A target volume per atom among crystals of space group R-3c

The search covers 15 crystals of space group R-3c. The goal is a volume per atom within 0.7 Å³ of 41.3 Å³, computed with SevenNet-0 in SevenNet for one candidate after another.

Known values of mean atomic mass for all candidates:

```json
[
  {"candidate": "Rb3CuO2", "mean atomic mass (u)": 58.7},
  {"candidate": "YBO3", "mean atomic mass (u)": 29.5},
  {"candidate": "FeF3", "mean atomic mass (u)": 28.2},
  {"candidate": "Cs6Cl4O", "mean atomic mass (u)": 86.8},
  {"candidate": "Zr3O", "mean atomic mass (u)": 72.4},
  {"candidate": "Ni2O3", "mean atomic mass (u)": 33.1},
  {"candidate": "KBiO3", "mean atomic mass (u)": 59.2},
  {"candidate": "InBO3", "mean atomic mass (u)": 34.7},
  {"candidate": "LuCrO3", "mean atomic mass (u)": 55.0},
  {"candidate": "LaScO3", "mean atomic mass (u)": 46.4},
  {"candidate": "Ni3C", "mean atomic mass (u)": 47.0},
  {"candidate": "NaNO3", "mean atomic mass (u)": 17.0},
  {"candidate": "NaBiO3", "mean atomic mass (u)": 56.0},
  {"candidate": "Rb3AgO2", "mean atomic mass (u)": 66.0},
  {"candidate": "NiBiO3", "mean atomic mass (u)": 63.1}
]
```

Earlier results for crystals of space group R-3c show that those with a higher mean atomic mass mostly have a larger volume per atom. This guides the choice.

1. NaBiO3 is calculated first and gives 14.0 Å³.
2. To raise the value, the next choice has a higher mean atomic mass: Cs6Cl4O, with 86.8 u, giving 41.1 Å³.

This crystal is the one that was looked for, so the search ends after two runs.